### Searching crystals that contain hafnium for a target volume per atom

This search looks for a volume per atom of 10.92 Å³, within 0.30 Å³, among 11 crystals that contain hafnium. Each candidate is calculated in turn with PBEsol in the unnamed plane-wave code. For guidance, the known mean atomic mass of each candidate appears below.

| candidate | mean atomic mass (u) |
|---|---|
| HfTiMo2Si8 (Pm) | 53.6 |
| Hf3Ti2Ga3 (P6_3/mcm) | 105.0 |
| ZrHf3O8 (P-43m) | 62.9 |
| HfNb2C (P6_3/mmc) | 94.1 |
| Sr2ZrHfO6 (P4/mmm) | 54.1 |
| Zr2HfNbN4 (I-4m2) | 63.7 |
| Hf3Bi (P6_3/mmc) | 186.1 |
| ZrHfTi2N4 (Pmm2) | 52.7 |
| Ba2CaHf3O9 (P-3m1) | 66.3 |
| ZrHfPb2O6 (P4/mmm) | 78.0 |
| ZrHf2O6 (P-3m1) | 60.5 |

Previous results on crystals that contain hafnium indicate that the volume per atom is mostly larger where the mean atomic mass is higher. The search relies on this trend.

The first candidate is Hf3Bi. Its volume per atom comes out as 21.72 Å³. The value lies above the target, so we move to a lower mean atomic mass. ZrHf3O8 has 62.9 u and gives 10.86 Å³. It matches 10.92 Å³ within the tolerance. The search ends after two runs.